The aim is to find the biaxial strain in its plane at which the electron affinity of ZrHfSnS6 (single layer) reaches 5.971 eV, to within 0.010 eV. The electron affinity is calculated with r2SCAN in GPAW. Before these calculations, the crystal structures were relaxed with PBE. Calculations are available only at the following settings: -1.2, 0, +1.2 and +2.4 %.

The search begins at 0 %, which gives 5.895 eV. Too low so far. To find out which way to move, a second run is made at -1.2 %, and it yields 5.814 eV. The last two runs, joined by a straight line, point to about +1.1 %. The nearest setting that can be used is +1.2 %, giving 5.967 eV. That is close enough to 5.971 eV, and no further runs are made. In total three runs were needed.